Adjusting the biaxial strain in the (001) plane to set the density of GaIn3N4 (Pm)

The question was at which biaxial strain in the (001) plane the density of GaIn3N4 (Pm) would reach 6.50 g/cm³, within 0.02 g/cm³. Calculations with PBE in Quantum ESPRESSO 7.5 were used to answer it. Calculations could be performed at -2, -1, 0, +1 and +2 %, and at these settings alone.

Starting at 0 %, the calculation gave 6.57 g/cm³. The current result was too high. As stretching a crystal usually lowers its density, the setting was moved to +2 %, where the value came out at 6.41 g/cm³. By a linear estimate through the last two points, the target lay at about +0.9 %. At +1 %, the nearest setting that could be used, the result was 6.49 g/cm³. This lay within the tolerance of the target, and the search ended there after three runs.

For reference, every run of this search is collected below in chronological order.

```
strain (%),density (g/cm³)
0,6.57
2,6.41
1,6.49
```